Search for a target electron affinity among films with (100) faces that contain oxygen

I go through 11 films with (100) faces that contain oxygen one by one, calculating the electron affinity with PBEsol in GPAW, until one is within 0.10 eV of 2.41 eV. Table of mean nearest-neighbour distance for the candidates, taken from earlier calculations:

| candidate | crystal structure | film | mean nearest-neighbour distance (Å) |
|---|---|---|---|
| LaNbSi2O8(100) | I-4m2 | 6.9 Å | 1.7375 |
| HfSiO4(100) | P-42_1m | 4.5 Å | 1.7007 |
| SiO2(100) | Pna2_1 | 10.2 Å | 1.5916 |
| ZrO2(100) | P4_2/nmc | 3.6 Å | 1.9740 |
| SiGeO4(100) | P-42_1m | 6.5 Å | 1.7719 |
| GeO2(100) | P4_2/mnm | 11.1 Å | 1.8681 |
| NbVBi2O8(100) | I-4m2 | 3.7 Å | 1.8501 |
| Y2TeO2(100) | I4/mmm | 7.8 Å | 2.3197 |
| TiO2(100) | rutile | 4.6 Å | 1.8181 |
| ZrTiO4(100) | C2 | 7.3 Å | 1.8786 |
| YNbO4(100) | P2_1 | 5.1 Å | 1.9633 |

My choice follows earlier results for films with (100) faces that contain oxygen, in which a larger mean nearest-neighbour distance mostly came with a smaller electron affinity.

1. Run 1 is ZrTiO4(100), giving 4.49 eV.
2. Too high, so next a crystal with a larger mean nearest-neighbour distance: Y2TeO2(100), at 2.3197 Å. It gives 2.04 eV.
3. That is below the target. I move to a smaller mean nearest-neighbour distance and take ZrO2(100) (1.9740 Å), which gives 2.61 eV.

No match found. I made three runs in total. The data so far and the search rule suggest the crystal should have a mean nearest-neighbour distance from 1.9740 Å to 2.3197 Å, but every candidate left untried falls outside that range. The closest was ZrO2(100) (2.61 eV).